This search goes through 16 crystals that contain copper to find a density of 5.9 g/cm³, within 0.4 g/cm³. We calculate the density with PET-OMAD-S in UPET for one crystal at a time. Each candidate comes with a known mean atomic mass, as listed below:

```
candidate   structure  mean atomic mass (u)
Cu6AuPt         Fm-3m                 96.67
Cu8Si3Ge         I4mm                 55.44
Al3Cu4Ru3          Pm                 63.83
ZnCuSe2           R3m                 71.72
ScAlCuAgS4        I-4                 46.45
CuInS2           R-3m                 60.62
ScCu             Cmcm                 54.25
Cu3AsS4         P-43m                 49.23
InCu6AuS4         R-3                 68.44
Zn3Cu5Au4        P321                108.48
Cu3Sn            Pmmn                 77.34
InCuAu2Sn        P3m1                138.20
KCuMoN2         P-4m2                 45.32
In2Cu3Sb         Amm2                 90.34
ZnCuW2O8           P2                 52.05
AlGaCu2S4         I-4                 44.00
```

Among crystals that contain copper, a higher mean atomic mass mostly goes with a higher density, as earlier results show. The search uses this to choose its candidates.

The first candidate, Cu3AsS4, gives 4.6 g/cm³. Too low, so we pick a crystal with a higher mean atomic mass, namely CuInS2 at 60.62 u. It yields 4.5 g/cm³. The value for CuInS2 moves the wrong way. Clearly the mean atomic mass is not all that counts. Since the value is too low, we choose ZnCuSe2, with a higher mean atomic mass of 71.72 u. The calculation gives 5.7 g/cm³. That matches the target of 5.9 g/cm³, and the search stops after three runs.